**Share of Se replaced by S required for a given lattice parameter a of TaNbW2Se8 (Pmm2)**

At which share of Se replaced by S does the lattice parameter a of TaNbW2Se8 (Pmm2) come to 3.27 Å, within 0.01 Å? Calculations with PBE+D3(BJ), performed in GPAW 26.7.0, are used to answer this. Calculations are available only at the following settings: 0, 25, 62.5, 87.5 and 100 %.

The search begins at 0 %, which gives 3.35 Å.

With the first run at the limit of the range giving too high a value, the remaining settings all lie on one side of it. Of these, 62.5 % is taken next. The result is 3.27 Å. This satisfies the tolerance, and the search is concluded.